At which share of Si replaced by Sn does the volume per atom of Si (I4/mmm) reach 25.371 Å³, within 0.800 Å³? We answer this with calculations using MACE-MPA-0 in MACE 0.3.16. The calculations can be done only at 0, 25, 50, 75 and 100 %.

The first run is at 0 %. It gives 21.500 Å³.

The first run was made at an extreme setting. Its result was too low. That leaves only the settings on one side. The next choice is 25 %, which gives 25.208 Å³. The result agrees with 25.371 Å³ within the tolerance. The search ends after two runs.